Among 14 crystals that contain bismuth, is there one whose volume per atom comes to 11.25 Å³, within 0.50 Å³? The volume per atom of each candidate is worked out in turn, using LDA in Quantum ESPRESSO.

The mean atomic mass of each candidate is already known, and is listed below.

```
candidate      structure  mean atomic mass (u)
Li2NbBiO6             R3                  41.2
BiClO             P4/nmm                  86.8
BaNaZrBiO6         F-43m                  55.7
Bi2SeO2           I4/mmm                 105.8
ZrCoBi      half-Heusler                 119.7
Ba3NaBiO6           R-3c                  67.3
ScBi           rock salt                 127.0
InBiO4              Cmcm                  64.6
Li2BiCl5            I4/m                  50.0
K2SnBiAsS6            P3                  61.2
Ca2TaBiO6         P4/mmm                  56.6
VBiC2                R3m                  71.0
In4Bi3P             Amm2                 139.6
Bi2Te3              R-3m                 160.2
```

Among crystals that contain bismuth, a higher mean atomic mass has usually gone hand in hand with a larger volume per atom. That pattern steers the search.

First up is ScBi: its volume per atom comes out at 25.27 Å³. To bring the value down, the next choice has a lower mean atomic mass: Li2NbBiO6, at 41.2 u, giving 11.26 Å³. This crystal is the one the search set out to find.